The task is to find the strain along [001] under uniaxial stress at which BN (zinc blende) has a mean nearest-neighbour distance of 1.556 Å, within 0.001 Å, using r2SCAN+D3(BJ) calculations in the unnamed plane-wave code. Not every setting is open to calculation. Runs can be carried out at -1, 0, +1 and +2 % only.

The search opens at 0 %, with a result of 1.559 Å. It is well established that stretching a crystal usually moves its atoms apart. Given that the current value is too high, -1 % is the natural next choice, and it yields 1.556 Å. At -1 %, with 1.556 Å, the target of 1.556 Å is reached within the tolerance.